Aim of this experiment: find the strain along [111] under uniaxial stress that brings the maximum zone-centre phonon frequency without LO shift of GaAs (zinc blende) to 268.3 cm⁻¹ (tolerance 0.8 cm⁻¹). Method: PBE, as implemented in GPAW 26.7.0. No settings other than -4.5, -3, -1.5 and 0 % can be used for a run.

We begin with 0 %, which yields 257.3 cm⁻¹.

Because the opening run was made at an extreme setting and already gave a value that is too low, the search can only move in one direction. We continue with -1.5 %, which yields 263.2 cm⁻¹.

From a linear estimate through the two most recent runs, the target should lie at about -2.8 %. The next run is at -3 %, the nearest available setting, and gives 268.5 cm⁻¹.

This lies within the tolerance around the target of 268.3 cm⁻¹, so the search ends after three runs.